We search 12 crystals of space group C2 for a band gap of 2.945 eV, within 0.100 eV, and calculate the band gap for one candidate at a time with PBEsol in VASP 6.6.1.

Each candidate's formation energy is known from earlier calculations. The values are as follows.

| candidate | formation energy (eV/atom) |
|---|---|
| Li6HS2I | −1.0384 |
| YSc2Al3N6 | −1.5292 |
| RhRu | 0.0056 |
| YSc2AlN4 | −1.7146 |
| MgZnSi2Sb2As2 | −0.0618 |
| Ta3Si5Ge | −0.5242 |
| ScAlSi2O7 | −3.1114 |
| W2MoSiGe5 | −0.0799 |
| TaVSi2Ge2 | −0.3495 |
| CsRbTiI3Br3 | −1.4849 |
| ZnSi2SnO7 | −2.2995 |
| Tl2Fe2Ni2Te3S | −0.1577 |

Earlier results for crystals of space group C2 show that those with a higher formation energy mostly have a smaller band gap. I use this to guide the choice.

For the first candidate, YSc2AlN4, we obtain 0.251 eV.

Because the result is too low, we move to a lower formation energy and choose ScAlSi2O7 (−3.1114 eV/atom). Its result is 4.683 eV.

We fit a straight line to the last two results and obtain a formation energy of about −2.5636 eV/atom for the target. The closest remaining candidate, ZnSi2SnO7 with −2.2995 eV/atom, gives 3.027 eV.

This matches 2.945 eV within the tolerance, so the search ends here after three runs.